Runs with PBE in Quantum ESPRESSO 7.5 are used to find the strain along [010] under uniaxial stress that brings the volume per atom of HfPbS3 (Pnma) to 24.90 Å³, within 0.01 Å³. Calculations are available only at -1.5, -1, -0.5 and 0 %.

A first run at 0 % yields 25.00 Å³. The value so far is too high. Since stretching a crystal usually gives it more volume, the next setting is −0.5 %, which gives 24.96 Å³. Since the last step fell short, the search moves on to −1.5 %, which gives 24.84 Å³. A linear estimate from the last two runs puts the target near −1.00 %. The closest available setting is −1 %, which gives 24.89 Å³. The target is reached at −1 %, where the value is 24.89 Å³.